MoN (WC type): which thickness of a film with (11-20) faces gives a mean nearest-neighbour distance of 2.1071 Å, to within 0.0030 Å? Calculations with SevenNet-0 in SevenNet 0.13.0 should answer this. Possible settings for the runs: 5.7, 7.2, 8.6 and 10.1 Å only.

First run at 7.2 Å: 2.0938 Å. The value is too low, but a single run gives no direction. Tried 8.6 Å next and got 2.1067 Å. Inside the tolerance, so search finished. Total: two runs.